# Setting the volume per atom of LiAl (Fd-3m) through the pressure

For LiAl (Fd-3m), find the pressure that gives a volume per atom of 13.437 Å³, within 0.200 Å³. Method PET-MAD-S 1.6, program UPET 0.3.1. The settings are limited to 0, 5, 10, 15 and 20 GPa.

Run 1, at 0 GPa, gives 15.894 Å³. The value is too high. Since pressure lowers the volume per atom, the next setting is 5 GPa, which gives 14.464 Å³. A straight line through the last two runs reaches the target near 8.6 GPa. The nearest available setting is 10 GPa, which gives 13.433 Å³. That meets the target of 13.437 Å³ within tolerance after three runs. Search complete.